Among 12 crystals that contain indium, one with a mean nearest-neighbour distance of 2.3076 Å is sought. The tolerance is 0.0300 Å. Candidates are calculated one after another with PBEsol in VASP 6.6.1.

The following table gives the mean atomic mass of each candidate, known beforehand.

| candidate | structure | mean atomic mass (u) |
|---|---|---|
| MgAlInTe2S2 | C2 | 69.3 |
| Sc2GaInO6 | R3 | 37.0 |
| AlInB2P4 | Amm2 | 35.9 |
| Al2GaIn3As6 | P3m1 | 76.5 |
| Sc2GaInN4 | Cmmm | 41.3 |
| TaNb3In2Ge4Sb2 | I4mm | 101.9 |
| GaIn2N3 | Cmcm | 56.9 |
| LuScIn2N4 | P2/m | 63.2 |
| ScGaIn4N6 | P3 | 54.8 |
| ScGa2In3N6 | C2 | 51.1 |
| In2AsN | P-4m2 | 79.6 |
| In3Ag5 | Amm2 | 110.5 |

Within crystals that contain indium, the mean nearest-neighbour distance is mostly larger where the mean atomic mass is higher. This rule from earlier results directs the search.

Candidate 1 is AlInB2P4, with a mean nearest-neighbour distance of 2.1322 Å.

This is below the target. The next crystal is ScGa2In3N6, whose mean atomic mass of 51.1 u is higher. It gives 2.1788 Å.

A straight line through the last two results puts the target at a mean atomic mass of about 93.1 u. Among the remaining candidates, TaNb3In2Ge4Sb2 comes nearest, at 101.9 u. It gives 2.7362 Å.

By a straight line through the last two points, the target lies near a mean atomic mass of 62.8 u. Of the candidates left, LuScIn2N4 is closest, with 63.2 u. It yields 2.2914 Å.

The tolerance is met. The search ends after four runs.